Screening single layers by electron affinity

We search 10 single layers for one with an electron affinity of 3.90 eV within 0.07 eV, calculating the electron affinity with PBE+SOC in GPAW for one candidate at a time. Before these calculations, the crystal structures are relaxed with PBE. Earlier calculations provide the band gap for every candidate, as the following table shows.

<table>
<tr><th>candidate</th><th>band gap (eV)</th></tr>
<tr><td>Sb2Te3</td><td>0.35</td></tr>
<tr><td>V3ReS8</td><td>0.18</td></tr>
<tr><td>VReMo2S8</td><td>1.30</td></tr>
<tr><td>WMoS4</td><td>1.54</td></tr>
<tr><td>TiSnS4</td><td>0.26</td></tr>
<tr><td>GeSnSe4</td><td>0.28</td></tr>
<tr><td>Sb2S3</td><td>0.61</td></tr>
<tr><td>WMoSe2S2</td><td>1.39</td></tr>
<tr><td>Sb2Se3</td><td>0.42</td></tr>
<tr><td>WMoSe4</td><td>1.27</td></tr>
</table>

We rely on earlier results for single layers, in which a larger band gap mostly accompanies a smaller electron affinity, to select among the candidates.

We start with Sb2Te3, whose electron affinity comes out at 4.61 eV. Being above the target, this points to a crystal with a larger band gap, and Sb2S3, at 0.61 eV, yields 5.29 eV. With Sb2S3, the result moves the wrong way, against the rule of thumb. This means band gap does not account for everything, and we go on with the search. To bring the value down, we select WMoSe2S2, whose band gap of 1.39 eV is larger, and obtain 3.93 eV. With this result, the search finds the crystal that matches the target of 3.90 eV.